### Adjustment of biaxial strain in the (001) plane to reach a set density for CdPbTe2 (C2/m)

The question was at which biaxial strain in the (001) plane the density of CdPbTe2 (C2/m) would be 7.48 g/cm³, with a tolerance of 0.01 g/cm³. It was answered by runs with PBE in SIESTA 5.4.2. Calculations could be carried out only at -1.5, -1, -0.5 and 0 %.

The first run, at 0 %, gave 7.43 g/cm³. −1 % was tried next and gave 7.52 g/cm³. It had been chosen because the value was too low and because stretching a crystal usually lowers its density. A straight line through the last two runs reached the target at about −0.56 %. The nearest available setting, −0.5 %, gave 7.48 g/cm³. The target of 7.48 g/cm³ was thereby met within the tolerance, and the search ended after three runs.